The lattice parameter c of AlB2N3 (Cmc2_1) depends on the pressure. We seek the setting that gives 4.295 Å, within 0.005 Å, using calculations with PBE in GPAW 26.7.0. Runs may be carried out at 0, 4, 8, 12 and 16 GPa, and at no other settings.

The calculation at 16 GPa, our starting point, gives 4.272 Å.

As the value found so far is too low and pressure usually shortens the lattice parameters, the search continues with 12 GPa. The result at this setting is 4.295 Å. This agrees with the target within the tolerance, and the search concludes.